At which biaxial strain in the (0001) plane does the minimum direct gap of AlGaIn2O6 (R3) reach 3.23 eV, within 0.02 eV? This is answered here by calculations with HSE06@PBE in GPAW 26.7.0. All structures were first relaxed with PBE. Only then were the listed properties calculated, with a different method. The data set covers the settings -1.2, 0, +1.2 and +2.4 % and no others.

A first calculation at 0 % yields 3.63 eV. The value is above the target. One run alone does not show the direction, so we try +2.4 % next and obtain 3.24 eV. This meets the target within the tolerance, and the search stops after two runs.